**Picking one of the crystals that contain nitrogen by its mean nearest-neighbour distance**

The aim is to find, among 15 crystals that contain nitrogen, one with a mean nearest-neighbour distance of 2.3190 Å, to within 0.0500 Å. Candidates are calculated one after another with rVV10, using the unnamed code. For every candidate the mean atomic mass is known in advance. It is given in the table below.

| candidate | mean atomic mass (u) |
|---|---|
| Al3BSb2N2 (Pm) | 45.41 |
| H2C4SN (P2_1/c) | 12.02 |
| Te2H3C4NO (P-1) | 30.57 |
| ZnSi4PbN2 (P-6m2) | 51.62 |
| Ti4ZnPbN2 (P-6m2) | 61.51 |
| H2C5S2BrN2 (P2_1/c) | 19.51 |
| ZnGe4PbN2 (P-6m2) | 73.89 |
| Fe2P2Br3N3 (Cm) | 45.54 |
| BN (P-6m2) | 12.41 |
| Fe2As2Br3N3 (P1) | 54.33 |
| BaPbNCl (Pmm2) | 98.50 |
| H3Se2C4NO (P-1) | 21.73 |
| H3C4S2NO (P-1) | 13.20 |
| H4C8N (P-1) | 8.78 |
| W2N3 (P6_3/mmc) | 81.94 |

In previous results for crystals that contain nitrogen, the mean nearest-neighbour distance is mostly larger when the mean atomic mass is higher. That trend guides which candidate to try.

We start with Fe2As2Br3N3. Its mean nearest-neighbour distance comes out as 2.1036 Å.

Too low, so a higher mean atomic mass is wanted next. Ti4ZnPbN2, with 61.51 u, gives 2.3186 Å.

The result is within the tolerance. This is the crystal we were searching for.